The question is which of 13 films with (100) faces that contain nitrogen has a density of states near the Fermi level of 0.480 states/eV per atom, within 0.020 states/eV per atom. The density of states near the Fermi level is calculated for one candidate at a time with r2SCAN in VASP 6.6.1. The following table lists the previously calculated mean nearest-neighbour distance of each candidate.

```
candidate        crystal structure    film  mean nearest-neighbour distance (Å)
ZrTiN(100)                  Pmn2_1   7.9 Å                                 2.06
Nb3MoCN2(100)                 I4mm  10.9 Å                                 2.11
La2BiN(100)                 P4/nmm   7.2 Å                                 2.59
Ta3WN4(100)                   Imm2   5.8 Å                                 2.10
Au4IN(100)                   I-4m2  14.4 Å                                 2.20
Ta2W2CN3(100)                 Imm2   5.8 Å                                 2.10
Ti3CN2(100)                   C2/m   9.0 Å                                 2.05
Ti5VN6(100)                   C2/m  18.8 Å                                 2.06
WMoN(100)                    I-4m2   4.2 Å                                 2.10
Zr2HfTi3N6(100)               C2/m   9.3 Å                                 2.09
ZrHf3Ti2N6(100)               C2/m   9.4 Å                                 2.13
TaWN2(100)                    Imm2   8.7 Å                                 2.13
ZrTi2N3(100)                  C2/m  19.6 Å                                 2.11
```

Since earlier results for films with (100) faces that contain nitrogen show that a lower density of states near the Fermi level is mostly found together with a larger mean nearest-neighbour distance, the candidates were chosen accordingly.

WMoN(100) was calculated first and gives 0.797 states/eV per atom. As the result is above the target, Au4IN(100) was chosen next for its larger mean nearest-neighbour distance (2.20 Å). This gives 0.105 states/eV per atom. To bring the result up, Nb3MoCN2(100) was tried, having a smaller mean nearest-neighbour distance of 2.11 Å. It gives 0.480 states/eV per atom. The search therefore stops here, since this is the crystal that was sought.